The search here runs through 8 crystals of space group P-3m1 that contain carbon, looking for a density of states near the Fermi level of 0.32 states/eV per atom within 0.02 states/eV per atom. Each candidate is calculated in turn with WC, using SIESTA.

The table below lists the volume per atom of each candidate, taken from earlier calculations.

| candidate | volume per atom (Å³) |
|---|---|
| Hf4Sn2CN | 16.77 |
| TiCrAlC | 12.25 |
| HfTa2C3 | 11.40 |
| HfTi2C3 | 10.80 |
| Ti4Sn2CN | 14.54 |
| Cr4Sn2CN | 12.70 |
| Zr4Sn2CN | 17.42 |
| Mn4Sn2CN | 12.47 |

A useful pattern holds for crystals of space group P-3m1 that contain carbon in earlier results: a larger volume per atom mostly comes with a higher density of states near the Fermi level.

A calculation for Cr4Sn2CN opens the search and yields 0.71 states/eV per atom. Too high, then. Next is HfTi2C3, whose volume per atom of 10.80 Å³ is smaller, and it yields 0.15 states/eV per atom. A straight line through the last two results puts the target at a volume per atom of about 11.38 Å³. Of the candidates left, HfTa2C3 comes nearest (11.40 Å³), and it gives 0.27 states/eV per atom. Going by a straight line through the last two results, the target should sit at a volume per atom of about 11.65 Å³. Next comes TiCrAlC (12.25 Å³), giving 0.47 states/eV per atom. After four runs, the search ends without a match. Judging by the results so far and the rule that steered the search, the crystal being sought should have a volume per atom between 11.40 Å³ and 12.25 Å³, yet none of the untried candidates falls in that range. The nearest result came from HfTa2C3, at 0.27 states/eV per atom.